**Screening films with (110) faces for a chosen ionisation energy**

Out of 8 films with (110) faces, which has an ionisation energy of 5.5 eV, within 0.1 eV? I computed candidates one after another with PBEsol in VASP.

Each candidate's mean nearest-neighbour distance, from earlier calculations:

| candidate | crystal structure | film | mean nearest-neighbour distance (Å) |
|---|---|---|---|
| RbKIBr(110) | P4/mmm | 3.5 Å | 3.46 |
| RbK2Cl3(110) | I4/mmm | 9.5 Å | 3.12 |
| Li3ICl2(110) | I4/mmm | 13.7 Å | 2.51 |
| BaCdTe2(110) | – | 10 Å, Cd at the surface | 3.06 |
| Mg2BeSi3N6(110) | – | 10 Å, Be at the surface | 1.76 |
| SrSnS2(110) | – | 8 Å, Sn at the surface | 2.77 |
| LaVO4(110) | I4_1/amd | 10.5 Å | 1.83 |
| CsI(110) | – | 10 Å, Cs at the surface | 3.86 |

The choice uses a trend from earlier results for films with (110) faces: where the mean nearest-neighbour distance is larger, the ionisation energy is mostly lower.

The first candidate is LaVO4(110), with an ionisation energy of 7.2 eV.

Too high. A larger mean nearest-neighbour distance should help, so CsI(110) (3.86 Å) comes next and yields 5.0 eV.

By a linear estimate the target needs a mean nearest-neighbour distance of about 3.40 Å. I ran RbKIBr(110) (3.46 Å), the nearest remaining, and got 5.7 eV.

Result: nothing found. To reach 5.5 eV, the crystal would need a mean nearest-neighbour distance in the range 3.46 Å to 3.86 Å, judging by the runs so far and the search rule. None of the candidates not yet tried lies there. The closest was RbKIBr(110), with 5.7 eV.